We sought the pressure at which the minimum direct gap of CaClF (P4/nmm) reaches 5.42 eV, within 0.01 eV, using PBE calculations in Elk. The structures employed here were taken from earlier relaxations performed with PBEsol. Runs are available at 0, 2.5, 5 and 10 GPa and at no other settings.

A calculation at 0 GPa gives a value of 5.64 eV. Since the first run was made at an extreme setting and the value obtained was too high, the remaining settings all lie on one side. Of these, 2.5 GPa is the next, and it gives 5.58 eV. A linear estimate based on the last two points places the target near 9.2 GPa. We therefore ran at 10 GPa, the closest setting available, and obtained 5.42 eV. With the target of 5.42 eV now matched within the tolerance, the search ends after three runs.

The following table gives every run mentioned above, in the sequence in which the runs were carried out.

| pressure (GPa) | minimum direct gap (eV) |
|---|---|
| 0 | 5.64 |
| 2.5 | 5.58 |
| 10 | 5.42 |